**Controlling the mean nearest-neighbour distance of TlFeNiS2 (I-4m2) by share of S replaced by Te**

The question is at which share of S replaced by Te the mean nearest-neighbour distance of TlFeNiS2 (I-4m2) reaches 2.7238 Å, within 0.0100 Å. Calculations with PBEsol in VASP answer it. Calculations are available only at 0, 25, 50, 75 and 100 %, so the answer must be chosen from these settings.

At 75 %, the starting point, the result is 2.5122 Å.

With the value below the target and no slope available from one run, a second run is made at 25 %, giving 2.4237 Å.

The change took the value further from the target, so the next setting, 100 %, lies on the other side. It yields 2.7173 Å.

The result is within the tolerance, which ends the search after three runs.

For reference, the runs described above are listed below in the order of execution.

```
share replaced (%),mean nearest-neighbour distance (Å)
75,2.5122
25,2.4237
100,2.7173
```